## Finding the share of Pt replaced by Au that gives Pt2SnBi (P-6m2) a prescribed lattice parameter c

The lattice parameter c of Pt2SnBi (P-6m2) is to be brought to 5.635 Å, with a tolerance of 0.010 Å, by varying the share of Pt replaced by Au. All values are obtained from PET-MAD-S 1.6 calculations in UPET. Calculations can be carried out at the following settings only: 0, 25, 50, 75 and 100 %.

The first run, at 25 %, gives 5.526 Å. This is too low, and from a single run the direction of the next step cannot be known. A second run is therefore made at 75 %, giving 5.633 Å. The result agrees with the target within the tolerance, so the search is stopped after two runs.